Which of the films that contain lead has the wanted ionisation energy

Which of these 14 films that contain lead has an ionisation energy of 4.168 eV, within 0.070 eV? I answered this with PBE calculations in the unnamed plane-wave code, one candidate after another.

From earlier calculations I already have the band gap for every candidate, listed below.

| candidate | crystal structure | film | band gap (eV) |
|---|---|---|---|
| PbSe(001) | rock salt | 15.6 Å | 0.755 |
| Sr3Ca2PbCl12(11-20) | – | 8 Å, Ca at the surface | 3.975 |
| Pb5Se3S2(110) | C2/m | 8.2 Å | 1.064 |
| SnPbTeS(11-20) | R3m | 4.4 Å | 1.269 |
| Pb3Se2S(001) | Immm | 13.0 Å | 0.982 |
| MoPbO4(001) | I4_1/a | 12.3 Å | 2.821 |
| Sn4PbTe4Se(110) | I4mm | 9.6 Å | 0.517 |
| Pb4SeS3(11-20) | R-3m | 8.6 Å | 1.339 |
| CdPbSeS(11-20) | R3m | 6.3 Å | 1.655 |
| SnPbSe2(11-20) | R-3m | 13.0 Å | 0.731 |
| Si3Ge4SnPbC(010) | Cm | 3.9 Å | 0.584 |
| Pb7SeS6(100) | C2/m | 8.6 Å | 0.748 |
| PbS(001) | rock salt | 18.1 Å | 1.144 |
| SnPb3Te3Se(110) | P4/mmm | 16.1 Å | 0.188 |

For films that contain lead, earlier results suggest that the ionisation energy is mostly higher when the band gap is larger. I pick the next candidate with this in mind. For Pb4SeS3(11-20), the first candidate, I get 4.674 eV. The result is too high. Next is SnPbSe2(11-20), whose band gap is smaller at 0.731 eV, and it gives 4.555 eV. Too high, so I move to a smaller band gap and pick SnPb3Te3Se(110) (0.188 eV). The result is 4.190 eV. This is the crystal I was looking for.